At which strain along [110] under uniaxial stress does the mean nearest-neighbour distance of NaGe5 (P-42_1m) reach 2.5480 Å, within 0.0010 Å? Calculations with r2SCAN in VASP 6.6.1 answer this. Calculations are available only at the following settings: -2, -1, 0, +1 and +2 %.

Starting at 0 %, we find 2.5401 Å.

The value so far is too low. Since stretching a crystal usually moves its atoms apart, the next setting lies on the side that corrects this, and it is +2 %. It gives 2.5508 Å.

Between the results at 0 % and +2 % lies the target, so we calculate next at +1 %, which lies between them, and find 2.5455 Å.

Neither +1 % nor +2 % gives a result within the tolerance, although the target of 2.5480 Å lies between them and they are neighbours among the available settings. Of the two, +1 % is closer, at 2.5455 Å. Drawing a straight line between the two results, one reaches the target at about +1.5 %.